For FeCo2NiB4 (Pm), we looked for the biaxial strain in the (010) plane at which the density was 7.801 g/cm³, give or take 0.020 g/cm³. We ran LDA in Quantum ESPRESSO at one setting after another. We restricted ourselves to -2, -1, 0, +1 and +2 %, because no calculations could be carried out at any other setting.

At 0 %, the first calculation gave 7.725 g/cm³. We were too low at this stage. Since stretching a crystal usually lowers its density, we moved to −1 %, on the side that should correct this. That run gave 7.804 g/cm³.

That was close enough, and the search ended here. For reference, interpolation between the runs suggested that exactly 7.801 g/cm³ lay at about −0.96 %.